Goal: a maximum zone-centre phonon frequency without LO shift of 644 cm⁻¹, within 20 cm⁻¹. Candidates: 13 crystals of space group R3m. Method: PET-OMat-S in UPET 0.3.1, one candidate per run.

Each candidate has a known mean atomic mass, as follows:

| candidate | mean atomic mass (u) |
|---|---|
| Ge2Sn5C3 | 77.5 |
| Y2Sc2BN5 | 34.9 |
| CdHgSeS | 106.0 |
| InHgPSe | 106.3 |
| SiPbC2 | 64.8 |
| Hf2WSiO8 | 58.1 |
| TiNbPC | 45.9 |
| LiMn2NiSb2 | 69.8 |
| Al4As2PN | 37.8 |
| Co2NiPtSi8 | 49.7 |
| Zn5Te4Se | 91.6 |
| TiTaNb2Ir8 | 162.7 |
| SnPbSeS | 109.2 |

Among crystals of space group R3m, earlier results link mean atomic mass and maximum zone-centre phonon frequency without LO shift: those with a higher mean atomic mass mostly have a lower maximum zone-centre phonon frequency without LO shift. This helps us pick. We calculate CdHgSeS first. It gives 240 cm⁻¹. Since the result is too low, we choose a crystal with a lower mean atomic mass. This is Co2NiPtSi8, at 49.7 u. Its result is 393 cm⁻¹. The result is below the target. Next: a crystal with a lower mean atomic mass, namely Y2Sc2BN5 (34.9 u). Result: 651 cm⁻¹. So this is the crystal we were looking for.